To find which of 17 crystals of two elements has a minimum direct gap of 6.8 eV within 0.2 eV, I calculated the candidates one by one using VASP 6.6.1 at the LAK level. The structures used here had previously been relaxed with PBEsol. For all candidates the mean atomic mass is known beforehand, as shown here.

```
candidate  structure  mean atomic mass (u)
Si3Ge           Fmm2                  39.2
Sc2O3            R3m                  27.6
CuBr            Pa-3                  71.7
SiO2          P3_121                  20.0
RbCl       CsCl type                  60.5
AlN        rock salt                  20.5
Mg3As2         Pn-3m                  44.6
ScN         P6_3/mmc                  29.5
In2S3           P6_1                  65.2
BaCl2          P-62m                  69.4
MgF2          rutile                  20.8
SnF2        fluorite                  52.2
TiO2          P6_222                  26.6
Al2O3           C2/m                  20.4
Si5Sn3           R3m                  62.1
SnS2           Fd-3m                  60.9
AlSb        wurtzite                  74.4
```

For crystals of two elements, earlier results indicate that the minimum direct gap is mostly smaller where the mean atomic mass is higher. I chose the candidates accordingly.

1. I began with RbCl, which gave 6.2 eV.
2. This is too low, so I turned to a crystal with a lower mean atomic mass: SnF2, whose mean atomic mass is 52.2 u. It gave 3.8 eV.
3. Contrary to the rule, SnF2 took the value further from the target, which shows that the mean atomic mass alone does not decide. As the result was below the target, the next candidate needed a lower mean atomic mass. TiO2, with 26.6 u, gave 4.1 eV.
4. The value was too low. SiO2 has a lower mean atomic mass (20.0 u) and gave 6.6 eV.

This crystal is the one that was sought, and the search ended after four runs.